We look for a crystal among 15 crystals of four elements whose onset of strong absorption is 4.1 eV, to within 0.2 eV. Each candidate is calculated in turn with TASK, using VASP. The crystal structures used here had been relaxed beforehand with r2SCAN. The table below gives the band gap of the candidates, as obtained in earlier calculations.

\begin{tabular}{lrr}
\hline
candidate & structure & band gap (eV) \\
\hline
La2AlInO6 & R-3 & 5.76 \\
LuScC3N6 & Cm & 3.08 \\
YScC3N6 & Cm & 3.14 \\
AlGa4In3P8 & Pm & 1.84 \\
La2AlGaO6 & R-3 & 5.57 \\
CuSiAsS & R3m & 0.74 \\
CuSiBiS & R3m & 0.73 \\
Mg2Zn3TeS4 & R3m & 1.66 \\
ZnCu2GeS4 & I-4 & 1.43 \\
Ba2ZrHfO6 & P4/mmm & 4.55 \\
La2ScAlO6 & R-3 & 5.56 \\
AlGa4In3N8 & Pm & 1.73 \\
ZrSnPb2O6 & P4/mmm & 3.73 \\
Cu2HgGeS4 & I-42m & 0.68 \\
AlGa4In3As8 & Pm & 0.84 \\
\hline
\end{tabular}

In earlier results for crystals of four elements, crystals with a larger band gap were mostly found to have a higher onset of strong absorption. This is taken into account when selecting the next candidate.

For La2AlInO6, the first crystal calculated, the result is 6.0 eV. The result lies above the target. We therefore move to a smaller band gap and calculate YScC3N6 (3.14 eV), which yields 4.1 eV. The search is complete after two runs, with this crystal as the result.